Which of the crystals of space group Pm-3m has the wanted elastic constant C11?

Which of 15 crystals of space group Pm-3m has an elastic constant C11 of 82 GPa, within 10 GPa? We calculate the elastic constant C11 for one candidate at a time with MACE-MPA-0 in MACE 0.3.16. For reference, the following table lists the volume per atom of each candidate, taken from earlier calculations.

```
candidate	volume per atom (Å³)
TaNb3N4	11.0
La3GaN4	17.2
Sc3PbB	20.6
BaCd3S4	24.5
Sc4O	19.0
Sc3AlN	17.1
Ba4Se3S	36.3
CaB6	10.1
Sc3HfN4	11.4
Hf3CrN4	11.1
Zn8AgAu7	16.1
Fe4P	13.7
HgPd3C	14.5
Sc3InO	18.0
Ni3PbC	12.3
```

Among crystals of space group Pm-3m, earlier results indicate that the volume per atom and the elastic constant C11 tend to move in opposite directions. This is used to guide the choice.

The first candidate is Fe4P, with an elastic constant C11 of 358 GPa. The last result is too high, which points to a crystal with a larger volume per atom. For BaCd3S4, with 24.5 Å³, we get 94 GPa. Too high, so a larger volume per atom is called for. The next choice is Ba4Se3S, at 36.3 Å³, and it yields 87 GPa. That settles it: this is the crystal the search set out to find.